The question here is at which biaxial strain in the (001) plane the mean nearest-neighbour distance of CsLiSnN2 (P-4m2) reaches 2.3391 Å, to within 0.0006 Å. We answer it with PET-OMat-S calculations in UPET. The available settings are -0.5, 0, +0.5 and +1 %. Any answer therefore has to be one of these values.

To start, we try 0 %, which gives 2.3312 Å. The result so far is too low. Since stretching a crystal usually moves its atoms apart, the next setting should lie on the side that corrects this, so we ran +0.5 %, which gave 2.3354 Å.

The last two runs define a straight line, and it meets the target at about +0.94 %. Since +1 % is the nearest setting we can use, we run there and find 2.3395 Å. The value is within the tolerance, which completes the search after three runs.